**Selecting from crystals of space group P-3m1 that contain sulfur by their densities**

Among 8 crystals of space group P-3m1 that contain sulfur, the task is to identify a crystal whose density equals 5.905 g/cm³ within 0.100 g/cm³. Each candidate in turn is calculated with LDA in CP2K. For all candidates the mean atomic mass is available in advance, as shown below.

| candidate | mean atomic mass (u) |
|---|---|
| In2S3 | 65.2 |
| VSnS4 | 49.6 |
| GeSn3Se6S2 | 80.6 |
| Sn2Se3S | 84.4 |
| Ga2S3 | 47.1 |
| Al2S3 | 30.0 |
| Mo2Se3S | 76.8 |
| MoTeS | 85.2 |

The choice was guided by a trend seen in earlier results for crystals of space group P-3m1 that contain sulfur, namely that a higher mean atomic mass mostly comes with a higher density. The first calculation is made for VSnS4 and gives 4.396 g/cm³. This is too low, so a crystal with a higher mean atomic mass is tried next: In2S3, whose mean atomic mass is 65.2 u. It gives 4.981 g/cm³. With the result too low, GeSn3Se6S2 is chosen next for its higher mean atomic mass of 80.6 u. It gives 5.809 g/cm³. Since this lies within the tolerance, the crystal in question is the one sought, and the search stops after three runs.